### Adjustment of strain along [1-100] under uniaxial stress to set the Fermi velocity of Ti (P6/mmm)

Sought: the strain along [1-100] under uniaxial stress that gives Ti (P6/mmm) a Fermi velocity of 2.232 ×10⁵ m/s ± 0.005 ×10⁵ m/s. Method: r2SCAN. Program: the unnamed code. Calculations are available only at -1, -0.5, 0, +0.5 and +1 %.

At 0 %, the calculation yields 2.218 ×10⁵ m/s. The result lies below the target. To find out which way the value moves, a run at +0.5 % is made, giving 2.185 ×10⁵ m/s. The value moved away from the target. A run at -0.5 %, on the opposite side, gives 2.235 ×10⁵ m/s. The deviation from the target 2.232 ×10⁵ m/s is within the tolerance, so the search stops here.

Below, each run described above appears in the order it was made.

| strain (%) | mean Fermi velocity (×10⁵ m/s) |
|---|---|
| 0 | 2.218 |
| 0.5 | 2.185 |
| -0.5 | 2.235 |